To identify which of 11 crystals of space group P-62m reaches a transverse speed of sound of 1.467 km/s, within 0.020 km/s, the candidates are calculated in turn with SevenNet-0 in SevenNet. The table below gives the mean atomic mass, which is known beforehand for each candidate.

| candidate | mean atomic mass (u) |
|---|---|
| HfRhSi | 103.2 |
| HfFePb | 147.2 |
| Zn2SnF6 | 40.4 |
| Ca3Ag3As2P | 69.4 |
| Co3W3Si2Ge | 95.2 |
| Zr3Co3Si2Ge | 64.4 |
| Ba3Sr2CaO6 | 60.3 |
| Ni6Si2Ge | 53.4 |
| LiCuSi | 32.9 |
| Co2Rh3Ru7 | 94.5 |
| CoWGe | 105.1 |

For crystals of space group P-62m, a higher mean atomic mass has mostly been found together with a lower transverse speed of sound. The next candidate is chosen on this basis.

HfRhSi is calculated first and yields 2.005 km/s.

Since the target has been exceeded, HfFePb is chosen for its higher mean atomic mass of 147.2 u, and it gives 1.456 km/s.

The target value of 1.467 km/s is reached with this crystal, after two runs in total.